Reaching a target mean nearest-neighbour distance in GeSn (R-3m) by adjusting the biaxial strain in the (0001) plane

The question here is at which biaxial strain in the (0001) plane the mean nearest-neighbour distance of GeSn (R-3m) reaches 2.503 Å, within 0.002 Å. We answer it with LDA calculations in CP2K. The available settings are limited to -1.5, 0, +1.5 and +3 %.

The first run, at 0 %, gives 2.516 Å.

Our current value is too high, and stretching a crystal usually moves its atoms apart. The search therefore moves to -1.5 %, which gives 2.502 Å. That is within the tolerance, so the search ends here.